Among 14 crystals of space group P3m1, one with a volume per atom of 11.90 Å³ (tolerance 0.70 Å³) is sought. Each candidate is calculated in turn at the PET-OMat-S level in UPET 0.3.1.

Known values of the mean atomic mass for all candidates are given in the following table.

```
candidate   mean atomic mass (u)
Sc4InBN6                    32.5
Al6Ni2CuPt                  53.8
Si2GeSnC2                   45.3
TiTa2Co8W                   88.8
Zn4TeS3                     60.7
Mg3CdS4                     39.2
InCu2Au2                   127.2
Cd3Te2S                    104.1
MgZn3Se4                    67.0
In2B2PN3                    40.5
Al5BPN5                     20.6
Al3AsP2                     36.3
Sb8TeSe3                   111.5
ZnSiSb2                     84.2
```

For crystals of space group P3m1, earlier results indicate that a higher mean atomic mass mostly goes with a larger volume per atom. The next candidate is chosen on this basis. First run: Al6Ni2CuPt, with a volume per atom of 14.77 Å³. The result exceeds the target. The next candidate has a lower mean atomic mass: In2B2PN3 (40.5 u), which gives 12.51 Å³. This crystal is the one sought, and the search ends.